The search covers 11 crystals that contain yttrium, with a target effective electron mass of 0.70 mₑ and a tolerance of 0.04 mₑ. The effective electron mass of one candidate at a time is calculated with PBEsol in VASP. Values of band gap for all candidates are available from previous calculations:

<table>
<tr><th>candidate</th><th>structure</th><th>band gap (eV)</th></tr>
<tr><td>YTaS4</td><td>P2/c</td><td>0.92</td></tr>
<tr><td>Y3GaCu4O8</td><td>C2/m</td><td>1.43</td></tr>
<tr><td>YTaSiGeO8</td><td>I-4m2</td><td>3.47</td></tr>
<tr><td>Y2GaInN4</td><td>Pm</td><td>0.62</td></tr>
<tr><td>NaYZr2O6</td><td>Pmm2</td><td>3.46</td></tr>
<tr><td>YScAl2O6</td><td>P-3m1</td><td>3.86</td></tr>
<tr><td>Li2YTe2F</td><td>Cmmm</td><td>0.40</td></tr>
<tr><td>Y4ZnN4O</td><td>P-43m</td><td>0.33</td></tr>
<tr><td>YSc4Al2InN8</td><td>Pm</td><td>0.68</td></tr>
<tr><td>Y2Cl3F3</td><td>P-6m2</td><td>4.12</td></tr>
<tr><td>YGa2BN4</td><td>Pm</td><td>1.35</td></tr>
</table>

The choice of candidates follows a trend seen in earlier results for crystals that contain yttrium, where a larger band gap mostly goes with a larger effective electron mass. Candidate 1 is YSc4Al2InN8, and the result is 0.33 mₑ. Too low. Moving to a larger band gap, the next candidate is Y3GaCu4O8 (1.43 eV), with a result of 0.68 mₑ. This matches the target within the tolerance, so this crystal is the one sought.